# Tuning the electronic permittivity of SiO2 (P3_121) by pressure

At which pressure does the electronic permittivity of SiO2 (P3_121) come to 2.591, within 0.010? Calculations with PBE in VASP 6.6.1 answer this. Runs are available only at the following settings: 0, 3, 6 and 12 GPa.

A first run at 0 GPa yields 2.418.
Since the first value, taken at one end of the available settings, was too low, the remaining candidates all lie on a single side. Next comes 6 GPa, and it gives 2.597.
That is within the tolerance of the target, so the search ends after two runs in total.
An interpolation between the runs puts the point of exactly 2.591 at about 5.80 GPa.